Finding the pressure at which NbCrN2 (R-3m) reaches a given volume per atom

For NbCrN2 (R-3m), the volume per atom depends on the pressure. Using PBEsol in VASP, we search for the pressure that gives 9.26 Å³, within 0.03 Å³. Consider only 0, 5, 10, 15 and 20 GPa, since runs at any other setting are not possible here.

The first run, at 0 GPa, gives 9.43 Å³. With the value too high, the next setting is chosen on the side indicated by the fact that pressure lowers the volume per atom. This is 10 GPa, and the result is 9.14 Å³.

A linear estimate based on the last two runs gives about 5.9 GPa. At 5 GPa, the nearest available setting, the result is 9.28 Å³. The tolerance is satisfied, and the search is complete.